Here's the question. At what biaxial strain in the (0001) plane does the density of CaAgGe (P-62m) reach 5.51 g/cm³, within 0.01 g/cm³? We answer it with PBE calculations in VASP. The choices are 0, +0.5, +1 and +1.5 %. Those are the only settings we can run.

The first run is at 0 %, and it gives 5.57 g/cm³. Right now we are too high. Here is the physics: stretching a crystal usually lowers its density. That points to +1 %. The result is 5.51 g/cm³. That is inside the tolerance. We end the search after two runs.